## Crystals of two elements screened for a target mean nearest-neighbour distance

We look for a crystal with a mean nearest-neighbour distance of 2.307 Å, within 0.030 Å, among 9 crystals of two elements. Candidates are calculated one at a time with PET-OMAD-S+D3(BJ), using UPET 0.3.1.

The known mean atomic mass of all candidates is listed below.

```json
[
  {"candidate": "FeAs2", "structure": "Pnnm", "mean atomic mass (u)": 68.56},
  {"candidate": "Be2C", "structure": "antifluorite", "mean atomic mass (u)": 10.01},
  {"candidate": "GaN", "structure": "rock salt", "mean atomic mass (u)": 41.87},
  {"candidate": "SiO2", "structure": "P3_121", "mean atomic mass (u)": 20.03},
  {"candidate": "SiO2", "structure": "Fddd", "mean atomic mass (u)": 20.03},
  {"candidate": "ZnSe", "structure": "P6_222", "mean atomic mass (u)": 72.18},
  {"candidate": "SnC7", "structure": "P-43m", "mean atomic mass (u)": 25.35},
  {"candidate": "Rh2O3", "structure": "R-3c", "mean atomic mass (u)": 50.76},
  {"candidate": "GaP", "structure": "zinc blende", "mean atomic mass (u)": 50.35}
]
```

Among crystals of two elements, a higher mean atomic mass has mostly gone together with a larger mean nearest-neighbour distance in earlier results, and the search uses this to choose the next candidate. The search begins with SnC7. Its mean nearest-neighbour distance is 1.697 Å. That is too low. A candidate with a higher mean atomic mass is needed, so FeAs2 (68.56 u) comes next and gives 2.307 Å. The result lies within the tolerance, which makes this the crystal the search set out to find.